This search looks for the strain along [010] under uniaxial stress that brings the band gap of Sr2HfTiO6 (Amm2) to 2.57 eV, to within 0.01 eV, using PBEsol in GPAW. Runs are available at -4.5, -3, -1.5 and 0 % and at no other settings.

The first run, at −4.5 %, gives 2.51 eV. The search began at the edge of the range, where the result turned out too low. That narrowed the options to settings on one side only, and the following run, with −3 %, gives 2.57 eV. This result is close enough to the target of 2.57 eV, and the search stops.